### Searching among crystals that contain germanium for a chosen minimum direct gap

One at a time, 11 crystals that contain germanium are examined with HSE06 in VASP to find a crystal whose minimum direct gap comes to 3.621 eV, within 0.200 eV. Before these calculations, the structures were relaxed with a different method, PBE.

As a guide, the following table gives the mean atomic mass of each crystal, already known.

```
candidate	mean atomic mass (u)
SiGeO4 (C222_1)	27
ZrTiGe2O6 (Pmm2)	38
Si5GeSn2 (Cmm2)	56
Si7Ge (P-43m)	34
Si8GeSn (R3m)	42
SiGeO4 (P2_1/c)	27
Si3Ge2C5 (P3m1)	29
TiPtGe (half-Heusler)	105
ZrGeO4 (Cmmm)	38
Si2GePbN4O2 (P1)	42
Ge2Sn4Te5Se (P3m1)	111
```

Earlier results for crystals that contain germanium show that those with a higher mean atomic mass mostly have a smaller minimum direct gap, and this guides the choice among the candidates.

Beginning with Si8GeSn, the minimum direct gap is found to be 0.994 eV.

The last result lies below the target, which points to a crystal with a lower mean atomic mass. SiGeO4 (C222_1), at 27 u, produces 5.957 eV.

A linear estimate from the last two results gives a mean atomic mass of about 34 u. Si7Ge is nearest among those left. Its mean atomic mass is 34 u, and it gives 1.005 eV.

Linear estimation gives a mean atomic mass of about 30 u for the target. Among the candidates left, Si3Ge2C5 lies nearest at 29 u, and its result is 4.210 eV.

The results gathered so far, read alongside the guiding rule, place the mean atomic mass of the sought crystal somewhere between 29 u and 34 u. No untested candidate sits within those bounds, and so the search ends here. The closest value came from Si3Ge2C5, with 4.210 eV.